Among 14 crystals that contain tin, I looked for one with a maximum zone-centre phonon frequency without LO shift of 674.7 cm⁻¹, give or take 20.0 cm⁻¹. Each candidate was calculated separately with SevenNet-0 in SevenNet 0.13.0.

Here is the volume per atom for each candidate, taken from earlier calculations:

```
candidate   structure  volume per atom (Å³)
ZrSnPb2O6          Cm                14.735
MoSnS4           Imma                22.641
NaSnO3           P4mm                15.446
SrCaNbSnO6       P4mm                13.944
HfSnPb2O6        P4mm                14.385
Sr2SnPbO6      P4/mmm                14.825
NaLaSn2O6       I-42m                13.309
CuSnO3            R-3                11.653
SrCaCo8Sn4       I422                16.986
ZrGe2SnO8        P2/m                11.308
Mg4GeSnO8        P3m1                11.994
HfSiSn2O8        Cmm2                11.374
ZrGe2SnO6        I4mm                13.944
La4InSi4Sn       P4/m                25.468
```

Earlier results for crystals that contain tin show that a larger volume per atom mostly goes with a lower maximum zone-centre phonon frequency without LO shift, so that's a useful guide for picking the next candidate.

MoSnS4 comes first, at 315.7 cm⁻¹.

Too low means going to a smaller volume per atom. For Sr2SnPbO6 (volume per atom 14.825 Å³) the result is 684.2 cm⁻¹.

This crystal fits 674.7 cm⁻¹, which means the search is over after two runs.